### Screening crystals with the Heusler structure that contain tin for a given shear modulus

To find which of 11 crystals with the Heusler structure that contain tin has a shear modulus of 29.42 GPa within 3.00 GPa, I calculated the candidates one by one with PBEsol in the unnamed code. Each candidate's formation energy was already available from earlier calculations. I list them here.

| candidate | formation energy (eV/atom) |
|---|---|
| CoRu2Sn | 0.16 |
| MnNi2Sn | −0.16 |
| LiCo2Sn | −0.04 |
| AgPd2Sn | −0.41 |
| LiNi2Sn | −0.29 |
| LiPd2Sn | −0.67 |
| VMn2Sn | −0.06 |
| LiAg2Sn | −0.25 |
| Ni2AgSn | −0.09 |
| AlFe2Sn | −0.08 |
| FeRu2Sn | 0.02 |

In earlier results for crystals with the Heusler structure that contain tin, the ones whose formation energy is higher mostly have a shear modulus that is higher. This trend, which I apply only within crystals with the Heusler structure that contain tin, guided the choice. The shear modulus of FeRu2Sn, the first candidate, is 96.53 GPa. Because this is too high, I picked AgPd2Sn next, with a lower formation energy (−0.41 eV/atom). The calculation yields 24.39 GPa. Linearly, the last two results suggest a formation energy of roughly −0.38 eV/atom. The nearest remaining candidate, LiNi2Sn (−0.29 eV/atom), gives 29.36 GPa. The search therefore ends here, with this crystal as the one sought.